## Choosing the thickness of a film with (10-10) faces that gives LiAuSn2 (P-3m1) a wanted surface energy

For LiAuSn2 (P-3m1), where does the surface energy hit 0.706 J/m², to within 0.007 J/m², as we vary the thickness of a film with (10-10) faces? We find out with PBEsol in VASP. What we have to work with is a fixed set of settings, namely 3.8, 7.5, 11.3 and 15 Å.

First we try 15 Å. That gives 0.754 J/m².
The first run lay at the limit of the available settings, and its value is too high. Of the settings left, 7.5 Å is taken next. The result is 0.645 J/m².
The results at 7.5 Å and 15 Å bracket the target. Running at 11.3 Å, between the two, gives 0.710 J/m².
That is close enough, and with three runs made the search is finished.